We seek, among 9 crystals of space group P-4m2 that contain phosphorus, a crystal whose band gap is 1.5 eV, to within 0.1 eV. Candidates are calculated one after another with LDA in FLEUR MaX-R8.1. The structures used here come from an earlier relaxation with PBE. For each candidate, the mean atomic mass is known in advance, as listed below.

```
candidate,mean atomic mass (u)
GaAlP2,39.7
Ga4P3N,48.2
Sn2PbP2,101.3
GaIn3As2P2,78.2
In2PN,68.7
Al2SbP,51.7
Ga2AsP,61.3
In4SbAsP2,89.7
GaBP2,35.6
```

Among crystals of space group P-4m2 that contain phosphorus, a higher mean atomic mass has in earlier results mostly gone together with a smaller band gap. The search draws on this tendency.

A first calculation for In4SbAsP2 gives a band gap of 0.0 eV. The result falls short of the target. We therefore turn to GaAlP2, whose mean atomic mass of 39.7 u is lower. Its value is 1.5 eV. The result for GaAlP2, 1.5 eV, meets the target. In total, two runs were needed.